### In-plane stress of InGaZnO4 (R3m) as a function of biaxial strain in the (0001) plane

We determine, with CHGNet 0.3.0 in the chgnet package, the biaxial strain in the (0001) plane at which InGaZnO4 (R3m) attains an in-plane stress of 3.6 GPa to within 0.4 GPa. The accessible settings are restricted to -2, -1, +1 and +2 %.

The first run, at +1 %, gives 2.0 GPa. The result so far is too low. Given that more stretching needs more tensile stress, +2 % is run next and yields 3.6 GPa. The target is reached at +2 %, with 3.6 GPa.